# Adjusting share of Cl replaced by Br to reach a chosen density in Rb2SnCl6 (Fm-3m)

The question was at which share of Cl replaced by Br the density of Rb2SnCl6 (Fm-3m) came to 3.712 g/cm³, within 0.050 g/cm³. This was answered by PBE calculations in the unnamed plane-wave code. The runs were limited to 0, 16.7, 50, 83.3 and 100 %. No other settings were possible.

A first calculation at 50 % gave 3.401 g/cm³.

Too low. With only one point the direction was not known, so a second run followed at 100 %, giving 3.835 g/cm³.

The last two results, joined by a straight line, put the target near 86 %. The next run was at 83.3 %, the closest available, and gave 3.691 g/cm³.

The result lay within the tolerance, so the search stopped there.